Which of 12 crystals of space group P-6m2 that contain germanium has a mean nearest-neighbour distance of 2.417 Å, within 0.030 Å? To answer this, candidates are calculated one after another with PBE in GPAW.

The following table gives the known mean atomic mass of each candidate.

\begin{tabular}{lr}
\hline
candidate & mean atomic mass (u) \\
\hline
Co4SiGe & 56.1 \\
BaLaZn2Ge2 & 92.0 \\
Zr4CdGeC2 & 71.7 \\
Si3GePb2 & 95.2 \\
Ir6GePb & 179.1 \\
TiCo6SiGe5 & 61.0 \\
In2CdGeO6 & 51.1 \\
V4Ge3SnH4 & 45.4 \\
Zr4ZnGeC2 & 65.9 \\
ZnIn2GeO6 & 46.4 \\
Zr4HgGeC2 & 82.8 \\
Ni2Ru2SiGe & 70.0 \\
\hline
\end{tabular}

Among crystals of space group P-6m2 that contain germanium, a higher mean atomic mass has mostly come with a larger mean nearest-neighbour distance in earlier results. The search used this to decide which candidate to try.

The first candidate is In2CdGeO6, and its mean nearest-neighbour distance comes out as 2.014 Å. Too low, so a crystal with a higher mean atomic mass is tried: Si3GePb2, at 95.2 u, which gives 2.521 Å. A linear estimate from the last two results points to a mean atomic mass of about 86.2 u. The closest remaining candidate is Zr4HgGeC2, with 82.8 u, which gives 2.482 Å. A straight line through the last two results puts the target at a mean atomic mass of about 62.1 u. Of the remaining candidates, TiCo6SiGe5 comes nearest (61.0 u), and it gives 2.418 Å. The result matches the target of 2.417 Å within the tolerance, so this crystal is the one sought.